## Finding the thickness of a film with (110) faces that gives ZnTe (zinc blende) a target minimum direct gap

At which thickness of a film with (110) faces does the minimum direct gap of ZnTe (zinc blende) come to 2.33 eV, within 0.04 eV? We answer this with PBEsol calculations in Quantum ESPRESSO. Runs are available at 4.3, 8.6, 12.8 and 17.1 Å and at no other setting.

The first run, at 8.6 Å, gives 1.84 eV. This is too low, and one run does not show which way to go, so we try 17.1 Å next. It gives 1.56 eV. The last change takes the value away from the target, so we calculate at 4.3 Å, on the other side, and get 2.34 eV. That meets the target of 2.33 eV within the tolerance, and the search stops after three runs.